# Finding the biaxial strain in the (001) plane at which NiWO4 (P2/c) reaches the wanted band gap

At what biaxial strain in the (001) plane does the band gap of NiWO4 (P2/c) come to 0.638 eV, within 0.009 eV? The runs below, done with PW91 in SIESTA, answer this. The structures used here come from an earlier relaxation with r2SCAN, not with the method used for these values. Keep in mind that we can run it at -1.5, -0.75, 0, +0.75 and +1.5 %, and at no other setting.

At 0 %, the first calculation gave 0.549 eV. This is below the target, but a single run doesn't show which way to move. A second run at -1.5 % gave 0.464 eV.

A linear estimate from the last two runs gives about +1.57 %. The next run was therefore at +1.5 %, the nearest available setting, with a result of 0.636 eV. That meets the target within the tolerance, so there was no need to go further. In all, the search used three runs.